### A wanted volume per atom for ZrTi2Pb3O9 (Pm) by adjusting the strain along [001] under uniaxial stress

Calculations with PET-MAD-S 1.6 in UPET are used to find the strain along [001] under uniaxial stress at which the volume per atom of ZrTi2Pb3O9 (Pm) equals 13.556 Å³ within 0.007 Å³. Only the settings 0, +0.8, +1.6 and +2.4 % are available for calculation, and no values in between can be run.

At 0 %, the first calculation gives 13.464 Å³. It is known that stretching a crystal usually gives it more volume. Because the current value is too low, the next run used +1.6 % and obtained 13.560 Å³. Since the result is within the tolerance, the search ends. Interpolating between the runs places exactly 13.556 Å³ near +1.533 %.